# Finding the strain along [010] under uniaxial stress that gives FeRuTe4 (P2/m) a chosen density

The question here is at which strain along [010] under uniaxial stress the density of FeRuTe4 (P2/m) reaches 8.555 g/cm³, within 0.006 g/cm³. We answer it with PBEsol calculations in VASP 6.6.1. The settings we can run are -1, 0, +1 and +2 %, and those are the only ones available to us.

We begin at 0 %, which gives 8.601 g/cm³.
Here the physics tells us where to go: stretching a crystal usually lowers its density. Our value is too high, so we step to +1 % and get 8.559 g/cm³.
That falls within the tolerance, so we are done.